We look for a crystal with an electron affinity of 3.520 eV, give or take 0.100 eV, among 16 films with (100) faces. The electron affinity is computed for one candidate after another, with PBE in Quantum ESPRESSO. We already have the mean nearest-neighbour distance for all candidates from earlier calculations. Here they are:

```
candidate	crystal structure	film	mean nearest-neighbour distance (Å)
Zn5TeSe2S2(100)	I-4m2	6.1 Å	2.398
GaInO3(100)	C2/m	12.9 Å	1.928
TaVO5(100)	Pmn2_1	3.8 Å	1.758
MgZnF4(100)	Cmmm	13.4 Å	1.998
NbAlO4(100)	C2/m	5.8 Å	1.856
RbCuTe(100)	P4/nmm	11.8 Å	2.885
SrAgSeF(100)	P4/nmm	8.4 Å	2.529
SiO2(100)	–	13 Å, O at the surface	1.753
YSc4N5(100)	C2/m	18.8 Å	2.175
LaSbSe2O(100)	P4/nmm	4.1 Å	2.468
In5As2P3(100)	I-4m2	4.3 Å	2.548
Ga2InAsP2(100)	Imm2	8.1 Å	2.416
YScO3(100)	Pnma	5.7 Å	2.041
LiP5(100)	Pna2_1	15.7 Å	2.269
BaSn2PbO6(100)	I-42m	11.7 Å	2.166
BaBrCl(100)	P4/nmm	12.3 Å	3.109
```

In earlier results for films with (100) faces, the ones whose mean nearest-neighbour distance is larger mostly have an electron affinity that is smaller, so the mean nearest-neighbour distance is a useful guide here. The search begins with BaSn2PbO6(100). Its electron affinity is 4.903 eV. The value lies above the target, and RbCuTe(100), whose mean nearest-neighbour distance of 2.885 Å is larger, is tried next. The result is 2.257 eV. Drawing a straight line through the last two points, the target should sit at a mean nearest-neighbour distance near 2.542 Å. The closest remaining candidate is In5As2P3(100) at 2.548 Å, which gives 3.611 eV. This crystal meets the requirement, which finishes the search after three runs.